The aim is to find the strain along [001] under uniaxial stress at which TiTaC2 (P2/m) has a density of 9.741 g/cm³ to within 0.008 g/cm³. Each run is an r2SCAN calculation in VASP 6.6.1. No settings other than -1.5, -0.75, 0, +0.75 and +1.5 % can be run.

A first calculation at 0 % returns 9.819 g/cm³. Because stretching a crystal usually lowers its density, a value that is too high points to +1.5 % as the next setting. That run gives 9.737 g/cm³. This is within the tolerance, so the search ends after two runs.